# Worked example: choosing among crystals of three elements by band gap

In this exercise we search among 11 crystals of three elements for one whose band gap is 1.63 eV within 0.10 eV. Each candidate is calculated in turn with revPBE in GPAW. We start from what earlier calculations have already established, namely the mean nearest-neighbour distance of each candidate, given in the table that follows.

\begin{tabular}{lrr}
\hline
candidate & structure & mean nearest-neighbour distance (Å) \\
\hline
Cd2TeSe & R-3m & 2.9571 \\
SnSiO4 & F-43m & 1.6851 \\
Sn2TeSe & R-3m & 3.1035 \\
LaAl3Au & I4mm & 2.7090 \\
LiTaO3 & R-3 & 1.9881 \\
LiMgP & half-Heusler & 2.6231 \\
MgZnO2 & R3m & 2.0074 \\
Pb2TeSe & R-3m & 3.1864 \\
ZrGeO4 & P-4m2 & 1.9624 \\
Hg2TeSe & P3m1 & 2.7888 \\
Nb4Cu3Ir & P4/mmm & 2.7737 \\
\hline
\end{tabular}

Earlier results for crystals of three elements show that mean nearest-neighbour distance and band gap mostly move in opposite directions, so that a larger mean nearest-neighbour distance tends to go with a smaller value of band gap. We use this to guide the choice among the candidates.

Beginning with Pb2TeSe, we find 0.69 eV. The value lies below the target, so the next candidate should have a smaller mean nearest-neighbour distance. We take Nb4Cu3Ir, with 2.7737 Å, and obtain 0.00 eV. The result for Nb4Cu3Ir moved away from the target, against the rule of thumb, so the mean nearest-neighbour distance is not all that counts. We continue the search. We are below the target and therefore move to a smaller mean nearest-neighbour distance. For LiTaO3, at 1.9881 Å, we find 4.44 eV. A straight line through the last two results puts the target at a mean nearest-neighbour distance of about 2.4853 Å. Of the candidates left, LiMgP comes nearest with 2.6231 Å, and it gives 1.61 eV. We have therefore found the crystal we were looking for, after four runs in total.